# Setting share of Ni replaced by Co so that NiH (rock salt) has the wanted maximum atomic spin moment

Question: at which share of Ni replaced by Co does the maximum atomic spin moment of NiH (rock salt) reach 0.985 μB, within 0.030 μB? Answered with vdW-DF-cx calculations in SIESTA. All geometries come from a prior relaxation with PBEsol. The available settings are 25, 50, 75 and 100 %, and no runs can be made at other values.

At 25 % the calculation gives 0.485 μB. The first run used a setting at one end of the available range, and its value came out too low. Only settings on one side remain, so the next run uses 75 %. It gives 0.979 μB. That is near enough to 0.985 μB, so the search ends after two runs.